### Finding a crystal with a chosen formation energy among crystals that contain indium

The target is a formation energy of −1.7739 eV/atom, within 0.0900 eV/atom, among 13 crystals that contain indium. Calculations with LDA in SIESTA were done for one candidate at a time. For each of the candidates, the mean nearest-neighbour distance is known from previous calculations. These values are given below.

| candidate | structure | mean nearest-neighbour distance (Å) |
|---|---|---|
| In2SeS | P2_1/m | 2.60 |
| GaInTe2 | P3m1 | 2.66 |
| Al2In3Sb3As2 | Imm2 | 2.64 |
| ScIn3O6 | R3 | 2.09 |
| Hf3InN4 | Pm-3m | 2.26 |
| AlGaIn2P4 | R3m | 2.41 |
| AlGaInSb3 | Imm2 | 2.68 |
| InBi3S6 | R3m | 2.73 |
| YInO3 | R32 | 2.17 |
| GaIn3Te2Se2 | Cm | 2.63 |
| In2CuAgTe2Se2 | C2 | 2.53 |
| In2BiP | P-4m2 | 2.66 |
| GaIn2As2N | Imm2 | 2.25 |

Among crystals that contain indium, previous results show that the formation energy is mostly higher where the mean nearest-neighbour distance is larger, so the choice was guided by the mean nearest-neighbour distance.

I began with InBi3S6, which gives −0.5611 eV/atom.

As this is too high, a crystal with a smaller mean nearest-neighbour distance was needed, and AlGaIn2P4, at 2.41 Å, gives −0.3173 eV/atom.

Contrary to the rule of thumb, AlGaIn2P4 is further from the target, so other factors besides the mean nearest-neighbour distance must play a part. The search continues. Since the result is too high, I moved to ScIn3O6, whose mean nearest-neighbour distance is smaller at 2.09 Å, and this gives −2.4284 eV/atom.

Based on a straight line through the last two results, the mean nearest-neighbour distance needed is about 2.19 Å. The closest remaining candidate is YInO3 (2.17 Å), giving −3.0038 eV/atom.

This is further from the target than before, despite the mean nearest-neighbour distance of YInO3, so the mean nearest-neighbour distance alone cannot guide the search. I carried on nonetheless. Since the result is too low, I moved to Hf3InN4, whose mean nearest-neighbour distance is larger at 2.26 Å, and this gives −1.7123 eV/atom.

The result is within the tolerance of the target, which means this is the crystal being looked for. The search took five runs.